**Volume per atom of In2Au3 (P-3m1) as a function of strain along [11-20] under uniaxial stress**

For In2Au3 (P-3m1), the strain along [11-20] under uniaxial stress is varied until the volume per atom is within 0.005 Å³ of 21.993 Å³. The runs use PET-OMat-S in UPET. No runs can be made at settings other than -1, -0.5, 0, +0.5 and +1 %.

At +0.5 %, the first calculation gives 21.970 Å³. Too low so far. To find out which way to go, a second run is made at −0.5 %, with the result 22.040 Å³. Fitting a straight line to the last two results puts the target near +0.17 %. The run is made at 0 %, the nearest available setting, giving 21.994 Å³. This is within the tolerance, and the search ends here.